### Search for the pressure at which C (diamond) reaches a set change in volume per atom

Using UPET 0.3.1 with PET-OMAD-S, I determine at which pressure the change in volume per atom of C (diamond) is -2.634 %, to within 0.100 %. The protocol allows runs at 3, 6, 9 and 12 GPa and at no other settings.

My first calculation is at 3 GPa, with a result of -0.696 %. The first run, at the extreme end of the available settings, gave a result that was too high, so only the settings on one side of it remain. I continue with 9 GPa, which gives -2.020 %. From a straight line through the last two results, I expect the target near 11.8 GPa. At 12 GPa, the nearest setting I can use, the result is -2.650 %. With this the target is met, and I close the search after three runs.